This section looks for the pressure that brings the mean nearest-neighbour distance of Zr2Pb2N3F3 (Pmmm) to 2.228 Å within 0.004 Å. Each run is a PBE calculation in the unnamed plane-wave code. Calculations are limited to this set: 0, 5, 10 and 15 GPa.

The first setting is 15 GPa, which gives 2.209 Å. The result so far is too low. Since pressure usually brings the atoms closer together, the next run uses 10 GPa, which gives 2.230 Å. The result lies within the tolerance, which completes the search.